Using PBEsol in VASP, we look for the pressure at which HfSiO4 (Cmmm) reaches a maximum zone-centre phonon frequency without LO shift of 873.9 cm⁻¹, allowing a deviation of 1.0 cm⁻¹. It is worth keeping in mind that the runs are limited to a fixed set of settings, namely 0, 1.5, 3 and 4.5 GPa.

At 0 GPa, the starting point, the result is 852.8 cm⁻¹. Since the first run, made at the end of the range, gave a value that was too low, every setting that could raise it lies on the same side. We take 1.5 GPa next and find 860.2 cm⁻¹. From a straight line through the two latest points, the target should lie near 4.3 GPa. The closest setting available, 4.5 GPa, yields 874.5 cm⁻¹. This agrees with the target within the tolerance, which concludes the search.